**Finding the biaxial strain in the (100) plane that gives Mg3ZnO4 (Pmmm) a set minimum direct gap**

At which biaxial strain in the (100) plane does the minimum direct gap of Mg3ZnO4 (Pmmm) come to 3.27 eV? We accept results within 0.02 eV. The calculations use PBEsol in VASP. The runs are limited to -1, 0, +1 and +2 %.

We start at -1 %. The result is 3.57 eV. The search started at one end of the range, and the result was too high. That leaves only the settings on one side. I chose 0 % for the next run. The result was 3.42 eV. Fitting a straight line to the last two runs, we expect the target at about +1.0 %. We run at +1 %, as close as we can get. The result is 3.26 eV. This is within the tolerance, and the search is finished.